Picking a crystal with a set mean nearest-neighbour distance from crystals that contain cadmium

The question is which of 14 crystals that contain cadmium has a mean nearest-neighbour distance of 2.977 Å, within 0.040 Å. The mean nearest-neighbour distance is calculated with PBE in VASP 6.6.1, one candidate at a time. Below is the mean atomic mass of each candidate, which is known in advance.

```
candidate    structure  mean atomic mass (u)
MnZnCd2S4           Cm                  59.2
CdAg2             Immm                 109.4
MnCdPb2O4       P4/mmm                  80.7
HfCdCu2O4         C2/m                  60.2
Zn2Cd2TeS3        P3m1                  72.4
InCd3             R-3m                 113.0
Cd5Hg5Se8S2         Cm                 113.0
Cd4TeSe2S           Cm                  95.9
Mg2CdO3             Cm                  34.8
CdW6SnSe6          P-6                 129.1
Zn2CdCuO4         Amm2                  46.3
Ca10ZnCdO12       C2/m                  32.1
Mg6ZnCdSe8        C2/m                  59.7
CdAg             P-6m2                 110.1
```

The choice is guided by a trend seen in earlier results for crystals that contain cadmium: a higher mean atomic mass mostly goes with a larger mean nearest-neighbour distance.

A first run on Zn2Cd2TeS3 yields 2.467 Å.

Since the result is below the target, I picked InCd3, with a higher mean atomic mass of 113.0 u, and got 3.118 Å.

Drawing a straight line through the last two points, the target sits near a mean atomic mass of 104.2 u. The closest remaining candidate is CdAg2 at 109.4 u, which gives 2.968 Å.

Close enough: this is the crystal that was wanted.